Sc2O3 (R-3c): share of Sc replaced by Ga required for a specified lattice parameter a

Calculations with PBE in the unnamed plane-wave code are used to find the share of Sc replaced by Ga at which Sc2O3 (R-3c) has a lattice parameter a of 5.0581 Å, within 0.0200 Å. The set of permitted settings is limited to 0, 37.5, 50, 75 and 100 %.

The first run, at 37.5 %, gives 5.2535 Å. Too high, but a single run cannot show which way to move. The second run, at 75 %, yields 5.1333 Å. From the last two runs, a linear estimate places the target at about 98 %. At 100 %, the nearest setting available, the result is 5.0578 Å. The target of 5.0581 Å is met within the tolerance after three runs.